**Tuning the volume per atom of Si (diamond) by biaxial strain in the (110) plane**

To see at which biaxial strain in the (110) plane Si (diamond) attains a volume per atom of 20.4 Å³, within 0.1 Å³, we run a sequence of calculations with CHGNet 0.3.0 in the chgnet package. The calculations are limited to a fixed set of settings, namely 0, +1.2, +2.4 and +3.6 %, and no values in between are available.

A first run at +3.6 % yields 21.3 Å³.

The value so far is too high. Since stretching a crystal usually gives it more volume, the next setting should lie on the side this indicates, and so we take +2.4 %, which gives 21.0 Å³.

Treating the last two runs as lying on a straight line, the target falls at about 0.0 %. At 0 %, the nearest available setting, we find 20.4 Å³.

That lies within the tolerance of the target, so the search ends here.